# Strain along [11-20] under uniaxial stress required for a target transverse strain in Mo2TeSeS2 (P3m1)

This record addresses the following question: at which strain along [11-20] under uniaxial stress does the transverse strain of Mo2TeSeS2 (P3m1) reach 0.33 %, within 0.04 %? The answer is determined by calculations with PBE+D3(BJ) in GPAW 26.7.0. Results exist for the settings -2, -1, +1 and +2 % only. Intermediate settings were not computed.

Starting at +2 %, the value obtained is -0.37 %. As a crystal that is stretched in one direction usually shrinks across it, and the value obtained so far was too low, the search continued with -1 %. The result was 0.18 %. A straight line through the last two runs reaches the target at about -1.8 %. The nearest available setting is -2 %, which gives 0.35 %. The result is close enough to 0.33 %, so no further runs are needed. The search took three runs.